### Target band gap among crystals of space group P3m1 that contain sulfur

Here I try to find, out of 14 crystals of space group P3m1 that contain sulfur, one whose band gap is 1.97 eV within 0.10 eV. Each candidate is calculated separately with HSE06 in VASP. All structures come from an earlier relaxation with LDA. The mean atomic mass of each candidate is already known and is listed below.

| candidate | mean atomic mass (u) |
|---|---|
| Zn4SeS3 | 54.6 |
| Zn5CdS6 | 52.6 |
| Zn5HgS6 | 60.0 |
| ZnHgTeS | 106.4 |
| Zn5CdS3O3 | 48.6 |
| ZnHgS2 | 82.5 |
| Hg3TeS2 | 132.2 |
| Zn5CdS5O | 51.3 |
| LiBS2 | 20.5 |
| Cd4SeS3 | 78.1 |
| Cd6Te2SeS3 | 92.1 |
| Hg4SeS3 | 122.2 |
| Ga2CS | 45.9 |
| Al2CS | 24.5 |

In earlier results for crystals of space group P3m1 that contain sulfur, the band gap mostly falls as the mean atomic mass rises, so a higher mean atomic mass points to a smaller band gap. I picked candidates on that basis.

My first calculation is for Zn5CdS5O and gives 1.85 eV. To bring the value up, I pick Ga2CS, with a lower mean atomic mass (45.9 u), and get 2.02 eV. With this result, the search is complete. This is the crystal I was after.